Target: effective electron mass = 0.147 mₑ ± 0.010 mₑ. Candidates: 9 crystals of two elements. Method: PBEsol in FLEUR, one candidate per run. The atomic positions and cell shapes come from an earlier relaxation with PBE.

Earlier calculations give the following values of minimum direct gap for the candidates.

```
candidate    structure  minimum direct gap (eV)
LiCl         rock salt                     6.08
AlN           wurtzite                     3.98
CdSe          wurtzite                     0.42
NaCl         CsCl type                     4.33
GeO2            rutile                     1.16
AlAs       zinc blende                     1.67
PbS          rock salt                     0.39
BN            wurtzite                     8.13
HfO2          I4_1/amd                     4.58
```

Rule from earlier results, limited to crystals of two elements: a larger minimum direct gap mostly goes with a larger effective electron mass. This rule guides the choice.

The first run, on NaCl, yields 0.365 mₑ. The value is above the target, which calls for a smaller minimum direct gap. GeO2, at 1.16 eV, gives 0.205 mₑ. The result exceeds the target. The next candidate has a smaller minimum direct gap: PbS (0.39 eV), giving 0.143 mₑ. The tolerance is met, and this crystal is the one looked for. The search took three runs.